To find a crystal among 9 crystals that contain beryllium with an elastic constant C33 of 360.2 GPa, within 8.0 GPa, the candidates were calculated one by one with LDA, using VASP.

Before the search, the mean nearest-neighbour distance of every candidate was available from earlier work, and these values were tabulated as follows.

| candidate | mean nearest-neighbour distance (Å) |
|---|---|
| BeGeN2 (I-42d) | 1.78 |
| MgBe2As2 (P-3m1) | 2.36 |
| MgBe2N2 (P-3m1) | 1.83 |
| BePbN2 (I-42d) | 1.88 |
| Be3CdSe3S (R3m) | 2.22 |
| MgBe2P2 (P-3m1) | 2.27 |
| CaBe2As2 (P-3m1) | 2.41 |
| BeCdSeS (P3m1) | 2.22 |
| Be2CuAs2 (P-3m1) | 2.27 |

In selecting candidates, I relied on the trend found earlier for crystals that contain beryllium: those with a larger mean nearest-neighbour distance mostly showed a lower elastic constant C33.

The search began with MgBe2P2, which gave 192.1 GPa. The result was too low. A candidate with a smaller mean nearest-neighbour distance was therefore chosen, BePbN2 at 1.88 Å, and it gave 211.4 GPa. To bring the value up, the search moved to a smaller mean nearest-neighbour distance: BeGeN2, with 1.78 Å, gave 354.9 GPa. This crystal met the target within the tolerance, which concluded the search after three runs.